The aim is to find the biaxial strain in the (001) plane at which the volume per atom of In2AsP (Pm) comes to 27.551 Å³, within 0.020 Å³, using GFN1-xTB calculations in tblite 0.8.0. The accessible settings are limited to -0.5, 0, +0.5 and +1 %, and no intermediate values can be run.

The first run, at 0 %, gives 27.251 Å³. So far the result is too low, and stretching a crystal usually gives it more volume. This points to +0.5 % as the next setting, which yields 27.399 Å³. From a linear estimate through the last two runs, the target lies near +1.01 %. The run at +1 %, the closest available, gives 27.549 Å³. Here the result falls within the tolerance, which concludes the search.